Among 13 point defects in crystals that contain arsenic, a crystal with a change in volume per atom of 2.24 %, within 0.20 %, is sought. Calculations with SevenNet-0 in SevenNet 0.13.0 are carried out for one candidate after another. Earlier calculations provide the distance to the site's neighbours of every candidate. The values are shown below.

```
candidate,crystal structure,defect,mean distance to neighbours (Å)
In7As6P,R3,"Pb-doped, cell of 28 atoms",2.817
ZnInAsSe,R3m,"Ga-doped, cell of 28 atoms",2.555
VZn2BAs4,I-4,"Ge-doped, cell of 32 atoms",2.476
Li2Mg3As2S,P4/mmm,"Si-doped, cell of 32 atoms",2.765
AlGa2As3,Imm2,16.7% Si,2.451
Al5GaSb2As4,Cm,"Si-doped, cell of 24 atoms",2.490
AlIn2SbAs2,P3m1,"Ge-doped, cell of 24 atoms",2.718
AlGaAsN,P3m1,25% C,1.949
In2AsP,P-4m2,12.5% Cd,2.609
Sc3B5As8,Pm,"C-doped, cell of 32 atoms",1.566
Mn2AlAs,P2_1,25% Si,2.676
Al4Ga3Sb3As4,R3m,"Zn-doped, cell of 42 atoms",2.575
Ga4InAs5,I-4,25% Be,2.309
```

The choice was guided by earlier results for point defects in crystals that contain arsenic, in which the change in volume per atom is mostly larger where the distance to the site's neighbours is larger.

The calculation for the first candidate, Ge-doped VZn2BAs4, yields 3.07 %. Since the value is too high, a candidate with a smaller distance to the site's neighbours is chosen. Ga4InAs5 with 25% Be (2.309 Å) gives -5.75 %. A straight line through the last two results puts the target at a distance to the site's neighbours of about 2.460 Å. Of the remaining candidates, AlGa2As3 with 16.7% Si comes closest with 2.451 Å, and it gives -0.15 %. Outcome of the search: no match found. The interval from 2.451 Å to 2.476 Å in distance to the site's neighbours was pointed to by the data and by the selection rule, and no untried candidate is located there. The closest value, 3.07 %, belongs to Ge-doped VZn2BAs4.